The question is which of 12 crystals with the rutile structure has a minimum direct gap of 4.491 eV, to within 0.200 eV. Candidates are calculated one after the other with PBE in Quantum ESPRESSO.

The starting point is the mean nearest-neighbour distance of each candidate, taken from earlier calculations. The table lists them.

```
candidate  mean nearest-neighbour distance (Å)
HfO2                                     2.099
MgCl2                                    2.502
SnI2                                     3.202
ZrO2                                     2.116
CaF2                                     2.274
PbCl2                                    2.923
BeF2                                     1.701
CdF2                                     2.260
MgH2                                     1.943
MgF2                                     2.016
TiO2                                     1.959
PbI2                                     3.256
```

Among crystals with the rutile structure, a larger mean nearest-neighbour distance mostly goes with a smaller value of the minimum direct gap, according to earlier results. The search uses this relation.

The search starts with MgF2, which gives 6.816 eV.

The target lies below this value. The next crystal should have a larger mean nearest-neighbour distance, and MgCl2, at 2.502 Å, is chosen. Its result is 4.490 eV.

It meets the target of 4.491 eV within the tolerance. The search ends after two runs.